Tuning the lattice parameter a of LiZnAs (half-Heusler) by share of Zn replaced by Mg

For LiZnAs (half-Heusler), the question was at which share of Zn replaced by Mg its lattice parameter a would equal 6.0177 Å, to within 0.0100 Å. Runs with PBEsol in VASP were made to answer it. Only the settings 0, 25, 50, 75 and 100 % were available for the runs.

At 100 %, the first run gave 6.1535 Å. At the outermost setting the value was too high. This left the settings on one side only, and of these 75 % was taken next. It gave 6.0896 Å. A linear estimate from the last two runs put the target at about 47 %, so the next run was made at the nearest available setting, 50 %. It gave 6.0224 Å. That value was close enough to 6.0177 Å, and no further runs were made. In total the search took three runs.

For reference, the runs were gathered in the following table in chronological order.

```
share replaced (%)   a (Å)
100                 6.1535
75                  6.0896
50                  6.0224
```